For AlBN2 (Pca2_1), the biaxial strain in the (001) plane was sought at which the volume per atom equals 8.097 Å³ to within 0.030 Å³, using VASP with r2SCAN. Runs can be carried out at -3, -1.5, 0, +1.5 and +3 % and at no other settings.

An initial calculation at 0 % resulted in 7.853 Å³. It is known that stretching a crystal usually gives it more volume. Because the current value is too low, +3 % was chosen next, and it yielded 8.110 Å³. With this result inside the tolerance, the search was concluded after two runs.